For AlGaIn2N4 (Cm), the aim is to find the biaxial strain in the (100) plane at which the density comes to 6.04 g/cm³ within 0.01 g/cm³. Calculations with PBEsol, carried out in VASP 6.6.1, settle the matter. Runs are possible at no settings other than -1, -0.5, 0, +0.5 and +1 %, so the question can be answered only to within the spacing of this set.

A first calculation at −1 % yields 6.16 g/cm³. It is known that stretching a crystal usually lowers its density. With the current value too high, this fixes the side on which the search must continue, and the run with −0.5 % returned 6.12 g/cm³. On a linear estimate based on the last two runs the target lies at roughly +0.50 %. Of the settings available, +0.5 % comes closest, and there the result is 6.04 g/cm³. With this value inside the tolerance, the search comes to an end.